The task is to find a crystal with an electron affinity of 4.49 eV, within 0.10 eV, among 13 films that contain oxygen. Each candidate is calculated separately with HSE06@PBE in GPAW. Before these calculations, the structures were relaxed with r2SCAN.

For each candidate, the band gap is already known from previous calculations. The table below shows these values.

```
candidate        crystal structure    film  band gap (eV)
NaCNO(11-20)                   R3m   5.2 Å          5.694
BaWO4(110)                I4_1/amd   5.7 Å          6.188
GeO2(101)                   rutile  12.1 Å          3.633
KSrCO3F(11-20)               P-6m2  13.1 Å          5.334
In2O3(0001)                   R-3c   7.4 Å          2.960
NaSbO3(11-20)                  R-3   8.0 Å          3.714
PbSO3(010)                  P2_1/m  10.6 Å          4.147
ZrSiO4(110)               I4_1/amd   9.4 Å          6.318
Al4GeO8(001)                  C2/m  22.7 Å          3.991
GeSnO4(100)                  I-4m2   5.8 Å          2.958
NaNO2(010)                    Imm2   8.1 Å          3.737
Li3Al2GaO6(010)               C2/m   4.3 Å          4.104
MgO(001)                 rock salt   4.2 Å          4.932
```

Among films that contain oxygen, a larger band gap has in earlier results mostly gone together with a smaller electron affinity. The search draws on this tendency.

The search starts with NaCNO(11-20). The result is 1.29 eV. Too low a result points to a crystal with a smaller band gap. The choice is In2O3(0001), with 2.960 eV. It yields 4.67 eV. The next candidate, GeO2(101), has a larger band gap of 3.633 eV, since the last result was too high. It gives 5.01 eV. Contrary to the rule of thumb, GeO2(101) takes the result further from the target. Other factors besides the band gap must play a part. We go on. Since the value is too high, the next candidate should have a larger band gap. For Li3Al2GaO6(010) (4.104 eV), the result is 2.62 eV. The straight line through the previous two results points to a band gap of about 3.735 eV. The nearest candidate left is NaNO2(010), whose band gap is 3.737 eV. The result is 3.77 eV. A straight line through the last two results puts the target at a band gap of about 3.507 eV. Among the remaining candidates, NaSbO3(11-20) comes nearest with 3.714 eV, and it gives 4.54 eV. This value is close enough to the target of 4.49 eV. The search among the crystals ends here.